A target maximum zone-centre phonon frequency without LO shift among crystals that contain antimony

The search covers 13 crystals that contain antimony and seeks a maximum zone-centre phonon frequency without LO shift of 199.9 cm⁻¹, within 10.0 cm⁻¹. Each step is one PET-MAD-S 1.6+D3(BJ) calculation in UPET.

Known mean nearest-neighbour distances of the candidates, from earlier calculations:

```
candidate         mean nearest-neighbour distance (Å)
InSbSe3 (R3m)                                  2.7629
SbAsTe2Se (Cm)                                 2.8484
Al4SbAs3 (Amm2)                                2.4783
In3SbAsP (Cm)                                  2.6069
Li2CuSb (F-43m)                                2.6885
ScBi2SbTe6 (R3m)                               3.0076
Mg3Sb2 (P-3m1)                                 2.8615
Li2BiSbO6 (R3)                                 1.9694
Sc2In2Sb3F3 (C2)                               2.4190
Sb4TeSe5 (Cm)                                  2.8423
GaAlSb2 (R3m)                                  2.6517
AlGa4Sb3AsP (Cm)                               2.4934
Al10SbAsP8 (Pm)                                2.3749
```

Guide: among crystals that contain antimony, earlier results link a larger mean nearest-neighbour distance with a lower maximum zone-centre phonon frequency without LO shift in most cases.

Starting with In3SbAsP, the calculation gives 310.5 cm⁻¹. The value exceeds the target, so the choice moves to a larger mean nearest-neighbour distance. Sb4TeSe5 (2.8423 Å) gives 201.5 cm⁻¹. The search is over: this is the crystal sought. Total: two runs.